# Tuning the maximum zone-centre phonon frequency without LO shift of KF (rock salt) through the pressure

To find the pressure at which KF (rock salt) has a maximum zone-centre phonon frequency without LO shift of 252 cm⁻¹, within 6 cm⁻¹, a series of rSCAN calculations was run in VASP 6.6.1. Runs can be performed at 0, 5, 10 and 15 GPa, and at no settings in between.

At 0 GPa, the first calculation gives a value of 200 cm⁻¹. The opening run sat at one end of the available settings, and the value it produced was too low. The remaining candidates all lie on one side, so 5 GPa comes next. Its result is 253 cm⁻¹.

Since this falls within the tolerance, the search is finished. Between the runs, the value would equal 252 cm⁻¹ exactly at roughly 4.91 GPa, by interpolation.